## Crystals that contain hafnium: screening for a target formation energy

We calculate the formation energy of 11 crystals that contain hafnium one by one with PET-MAD-S 1.6 in UPET until one reaches −0.53 eV/atom within 0.03 eV/atom.

The table shows the mean nearest-neighbour distance of every candidate, taken from earlier calculations.

```json
[
  {"candidate": "HfSn", "structure": "R-3m", "mean nearest-neighbour distance (Å)": 3.08},
  {"candidate": "Hf2Sn2TeSe2S5", "structure": "P1", "mean nearest-neighbour distance (Å)": 2.60},
  {"candidate": "HfSi", "structure": "Pnma", "mean nearest-neighbour distance (Å)": 2.56},
  {"candidate": "HfPdSi", "structure": "Pnma", "mean nearest-neighbour distance (Å)": 2.56},
  {"candidate": "HfTi2C3", "structure": "I4/mmm", "mean nearest-neighbour distance (Å)": 2.16},
  {"candidate": "Hf2TiC3", "structure": "I4/mmm", "mean nearest-neighbour distance (Å)": 2.23},
  {"candidate": "ZrHf5C2N4", "structure": "Cmmm", "mean nearest-neighbour distance (Å)": 2.26},
  {"candidate": "Hf8C5", "structure": "R-3m", "mean nearest-neighbour distance (Å)": 2.27},
  {"candidate": "Zr3Hf2SiCN3", "structure": "Imm2", "mean nearest-neighbour distance (Å)": 2.30},
  {"candidate": "HfGeTe4", "structure": "Cmc2_1", "mean nearest-neighbour distance (Å)": 2.74},
  {"candidate": "Hf3TaC4", "structure": "Pm-3m", "mean nearest-neighbour distance (Å)": 2.29}
]
```

The choice follows a trend from earlier results for crystals that contain hafnium: where the mean nearest-neighbour distance is larger, the formation energy is mostly higher.

The first candidate is Zr3Hf2SiCN3, and its formation energy comes out at −1.38 eV/atom.

To bring the value up, we take HfGeTe4, a crystal with a larger mean nearest-neighbour distance of 2.74 Å. The result is −0.54 eV/atom.

The result identifies this crystal as the one sought, which completes the search.